## Finding the share of Fe replaced by Al that gives FeCo (CsCl type) a chosen net spin moment per atom

The net spin moment per atom of FeCo (CsCl type) should come to 2.198 μB, within 0.080 μB. The question is which share of Fe replaced by Al achieves this. Runs with PW91 in FLEUR are used to find out. The crystal structures were relaxed beforehand with PBE. Settings are fixed in advance. They are 0, 25, 50 and 75 %, and runs are possible at these only.

The search starts at 50 %. The result is 1.215 μB.

The value is below the target. One run does not show which way to go. So a second run is made at 25 %, giving 1.760 μB.

The last two runs suggest, on a straight line, a setting of about 5 %. The nearest available one is 0 %. At 0 %, the value is 2.241 μB.

That is close enough to 2.198 μB. No further runs are needed.